This entry determines the biaxial strain in the (001) plane at which Al3Sb2As (Imm2) attains a band gap of 1.424 eV, within a tolerance of 0.002 eV. The calculations use MS2 and were run in GPAW. Structural relaxation preceded these calculations and was carried out with PBE. It should be understood that results can be obtained solely at -3, -2, -1 and 0 %.

A first calculation at -3 % yields 1.206 eV. The next run uses -1 % and gives 1.420 eV. It was chosen because the first run, at a setting at one end of the range, had given a value that was too low, which left only settings on one side. The direction was right, the distance too small. A run at 0 %, beyond the last setting, gives 1.425 eV. The result is thus close enough to the target, and the search is complete after three runs.